## Finding the thickness of a film with (100) faces that gives SiO2 (rutile) a target mean nearest-neighbour distance

This search asks at which thickness of a film with (100) faces the mean nearest-neighbour distance of SiO2 (rutile) reaches 1.691 Å, within 0.003 Å. BKS calculations in LAMMPS answer it. Runs exist only at the following settings: 4.2, 6.3, 8.4 and 10.5 Å.

At 4.2 Å, the first calculation yields 1.656 Å.

The search opens at the extreme setting, and the result falls short of the target. Settings on one side are all that is left, and the next run, at 6.3 Å, yields 1.693 Å. The target, 1.691 Å, is reached within the tolerance, and the search stops.